# Identification of a crystal with a specified minimum direct gap among crystals that contain indium

The aim is to identify which of 10 crystals that contain indium has a minimum direct gap of 1.29 eV within 0.05 eV. Candidates are calculated one after another with HSE06 in VASP. The crystal structures used here had been relaxed beforehand with r2SCAN. Known values of the mean atomic mass for the candidates are collected in the table below.

```
candidate  structure  mean atomic mass (u)
GaIn5P6         P3m1                  69.1
Ga2In3As5        R3m                  85.9
YGaIn4N6          Cm                  58.5
Al4In2P5N         Cm                  42.2
Ga3In2Sb5      I-4m2                 104.8
YScIn2N4          Cm                  52.4
GaInN2          P3m1                  53.1
AlIn7As8       P-42m                  89.4
GaIn5As6        P3m1                  91.1
In6AsN5         P31m                  69.5
```

Among crystals that contain indium, earlier results show that the minimum direct gap is mostly smaller where the mean atomic mass is higher. The candidates are chosen with this in mind.

1. A first calculation is made for Ga2In3As5, yielding 0.41 eV.
2. The last result falls short of the target. A candidate with a lower mean atomic mass is therefore calculated: YGaIn4N6 (58.5 u), which yields 1.65 eV.
3. From the last two results, a linear estimate points to a mean atomic mass of roughly 66.5 u. Among those left, GaIn5P6 is closest with 69.1 u. It returns 1.27 eV.

This is within the tolerance around the target of 1.29 eV, so this crystal is the one sought. The search is ended after three runs.